For Sn (diamond), the aim is an electron affinity of 4.354 eV, within 0.030 eV, by adjusting the thickness of a hydrogen-capped film with (001) faces. Each run is calculated with PBEsol in GPAW. Calculations are available only at 6.5, 9.8, 13.1 and 16.3 Å.

The first run, at 9.8 Å, gives 4.168 eV. The value is too low, but one run cannot show the direction. A second run at 6.5 Å gives 3.860 eV. The last step went the wrong way, so the next run is at 13.1 Å, on the other side. It gives 4.341 eV. The result meets the target of 4.354 eV within the tolerance, so the search stops here.